Among 12 crystals that contain magnesium, we search for a minimum direct gap of 3.7 eV, with a tolerance of 0.2 eV. The minimum direct gap is calculated for one candidate after another, with PBE in FLEUR MaX-R8.1. The relaxation of the structures was done beforehand, with PBEsol.

The following table lists the mean atomic mass of the candidates, which is already known.

```
candidate    structure  mean atomic mass (u)
Mg2Zn3O5         I-4m2                 32.47
MgZnSn2O6           R3                 42.31
Mg2PBr           P-6m2                 39.87
Mg2ZnO3           Immm                 27.00
MgZnIn4O8        F-43m                 48.35
RbMg2TlF6       P4/mmm                 45.24
MgHgTe2           P3m1                120.02
Mg2Pb2TeSe3        R3m                103.44
Mg3ZnO4         I4/mmm                 25.29
MgH2            rutile                  8.77
Mg3Te2Se          P3m1                 67.85
Mg5ZnO6           P31m                 23.57
```

For crystals that contain magnesium, earlier results show that the mean atomic mass and the minimum direct gap mostly move in opposite ways. So a higher mean atomic mass points to a smaller minimum direct gap. I chose candidates with this in mind.

First we calculate Mg3Te2Se. It gives 1.9 eV. That value is too low. We move to a lower mean atomic mass and take Mg2ZnO3, whose mean atomic mass is 27.00 u. The result is 3.6 eV. This result is within the tolerance, so the search is over. This is the crystal we wanted.